At which biaxial strain in the (001) plane does the in-plane stress of SiGe2Sn (C2/m) reach 1.67 GPa, within 0.20 GPa? Calculations with PBE in Quantum ESPRESSO 7.5 answer this. We can run at -2, -1, +1 and +2 %. No other settings are possible.

First run: at −1 %, the value is −1.26 GPa. So far the result is too low. Since more stretching needs more tensile stress, the next run uses +1 %. The result is 1.13 GPa. Not far enough yet. Continuing in the same direction to +2 % gives 2.14 GPa. The search ends without a match. Settings +1 % and +2 % are neighbours, and 1.67 GPa falls between their results. Neither lies within the tolerance. Closest is +2 %, which gives 2.14 GPa. Interpolating between the two results gives about +1.5 %.